**Strain along [11-20] under uniaxial stress and the mean nearest-neighbour distance of SiGeSn (P3m1)**

The task is to find the strain along [11-20] under uniaxial stress at which the mean nearest-neighbour distance of SiGeSn (P3m1) reaches 2.5213 Å, within 0.0008 Å. PBE+D3(BJ) calculations in VASP provide the answer. The available runs cover -3, -2, -1 and 0 % and no settings in between.

The search begins at 0 %, which gives 2.5261 Å. The current result is too high, and stretching a crystal usually moves its atoms apart. The search therefore tries −2 % next and obtains 2.5157 Å. The straight line through the two latest runs hits the target at about −0.9 %. We take −1 %, the nearest setting, and obtain 2.5208 Å. That result meets the tolerance, and the search ends after three runs.